We have 8 crystals of the NiAs type. We want one whose lattice parameter a is 4.322 Å, give or take 0.060 Å. Candidates are calculated one by one with PBE+D3 in CP2K.

The mean atomic mass of each candidate is known in advance. Here it is.

\begin{tabular}{lr}
\hline
candidate & mean atomic mass (u) \\
\hline
NaSb & 72.38 \\
GaN & 41.87 \\
CuBi & 136.26 \\
SiC & 20.05 \\
InTe & 121.21 \\
LaAs & 106.92 \\
LuS & 103.52 \\
BP & 20.89 \\
\hline
\end{tabular}

Among crystals of the NiAs type, a higher mean atomic mass mostly goes with a larger lattice parameter a. We use this to choose the next candidate.

Start with BP. The calculated lattice parameter a is 3.044 Å. This is below the target. Next comes LuS, whose mean atomic mass is higher: 103.52 u. It gives 3.634 Å. Too low. The next candidate should have a higher mean atomic mass. We take CuBi (136.26 u), which gives 4.408 Å. The last two results, joined by a straight line, point to a mean atomic mass of roughly 132.62 u. Next: InTe (121.21 u), result 4.312 Å. That matches 4.322 Å. The search ends after four runs.